In this exercise, we look for the share of Ti replaced by Ge at which TiO2 (P6_3/mmc) has a mean nearest-neighbour distance of 1.7332 Å, to within 0.0050 Å. The calculations use MACE-MPA-0 in MACE. Keep in mind that runs exist for 0, 25, 50, 75 and 100 % only.

We start at 0 % and get 1.8232 Å. With 25 %, the next run gives 1.7852 Å. This is the only direction left, because the first run used the last setting at one end of the range and its value was too high. Fitting a straight line through the last two runs gives about 59 % for the target. The next run is therefore at 50 %, the nearest available setting, and gives 1.7578 Å. A straight line through the last two runs reaches the target at about 72 %. The nearest available setting is 75 %, which gives 1.7441 Å. From a straight line through the last two points, the target should lie near 95 %. The closest setting we can use is 100 %, and there the result is 1.7327 Å. This is within the tolerance, so the search ends here.